**Matching a wanted formation energy among crystals that contain zirconium**

The question is which of 13 crystals that contain zirconium has a formation energy of -0.8145 eV/atom, within 0.1000 eV/atom. The formation energy is calculated with PBE in Quantum ESPRESSO, for one candidate at a time. The following table collects known values. It lists the mean nearest-neighbour distance of each candidate, as found in earlier calculations.

```
candidate    structure  mean nearest-neighbour distance (Å)
ZrMnInAu          P4mm                                 2.89
Ba2ZrTaO6       P4/mmm                                 2.24
ZrTiPb2O6       P4/mmm                                 2.16
Ba2ZrSnO6        Fm-3m                                 2.27
ZrHf3O8          I-42m                                 2.07
ZrTiN2            P2/m                                 2.19
ZrHfTiGeO8        Pmmm                                 1.98
ZrHf2TiO8         Amm2                                 2.01
Zr3HfSi2Ge2         Pm                                 2.65
Zr4Si3Ge          P2/m                                 2.73
MgZrN2            R-3m                                 2.25
Zr2Ta3C2N3        I4mm                                 2.22
Zr4CoCu           I422                                 2.72
```

The choice is guided by earlier results. For crystals that contain zirconium, those with a larger mean nearest-neighbour distance mostly show a higher formation energy.

1. The search begins with Zr4Si3Ge, which gives -0.5823 eV/atom.
2. Since this is too high, Zr3HfSi2Ge2 is chosen next. Its mean nearest-neighbour distance, 2.65 Å, is smaller. It gives -0.8313 eV/atom.

This crystal fits. Two runs were made in all.